The aim is to find, among 10 crystals of three elements, one with a net spin moment per atom of 0.38 μB, within 0.08 μB. Candidates are calculated one at a time with vdW-DF-cx in SIESTA. All calculations start from structures relaxed with PBE. The table below lists the density of states near the Fermi level of each candidate, taken from earlier calculations.

```
candidate         structure  DOS within 0.2 eV of the Fermi level (states/eV per atom)
TlCo2S2              I4/mmm                                                       0.72
Mn3Ru3Ge2              Amm2                                                       0.95
Mn3Co3Ge2              Amm2                                                       1.14
Cr3Fe3Sn2             P-6m2                                                       0.72
BaVS3              P6_3/mmc                                                       0.68
BaMnGe               P4/nmm                                                       0.48
Fe3Co2Ni              P-3m1                                                       1.25
Fe3Ni4Hg               Pmmm                                                       0.81
Mn3Co2Ni              P-3m1                                                       0.75
SrRuO3     cubic perovskite                                                       0.57
```

Guiding the choice here is a trend from earlier results for crystals of three elements, in which a higher density of states near the Fermi level mostly comes with a larger net spin moment per atom.

For the first candidate, Fe3Co2Ni, the result is 2.07 μB. TlCo2S2 follows, as its density of states near the Fermi level of 0.72 states/eV per atom is lower and the last result was too high. The result is 0.33 μB. That value lies within the tolerance, and the search among crystals ends here after two runs.